**Screening crystals that contain titanium to match a target Debye temperature**

Which of 8 crystals that contain titanium had a Debye temperature of 741 K, within 20 K? To find out, we calculated the Debye temperature of one candidate at a time, using vdW-DF-cx in SIESTA.

The volume per atom of each candidate was already known from earlier calculations. We listed these values in the table below.

| candidate | structure | volume per atom (Å³) |
|---|---|---|
| TiO2 | rutile | 10.4 |
| TiN | rock salt | 9.4 |
| HfTiO4 | I4_1md | 11.5 |
| TiPbSO2 | P4/mmm | 15.2 |
| TiVN2 | P4/mmm | 9.0 |
| BaSrHfTiO6 | F-43m | 13.2 |
| LiTiAlPd | F-43m | 14.4 |
| TiO2 | I4_1/amd | 11.4 |

We used a trend seen in earlier results for crystals that contain titanium: those with a larger volume per atom mostly had a lower Debye temperature. This guided which candidate we picked.

We began with LiTiAlPd and obtained a Debye temperature of 505 K. We were below the target. Following the rule of thumb, we tried HfTiO4, whose volume per atom of 11.5 Å³ is smaller. The result was 552 K. This was too low, so next we chose a crystal with a smaller volume per atom: TiN, whose volume per atom is 9.4 Å³. It gave 941 K. We drew a straight line through the last two results. It reached the target at a volume per atom of about 10.5 Å³, so we took TiO2 (rutile), the closest remaining candidate at 10.4 Å³. It gave 728 K. This was the crystal we had been looking for, so the search stopped here.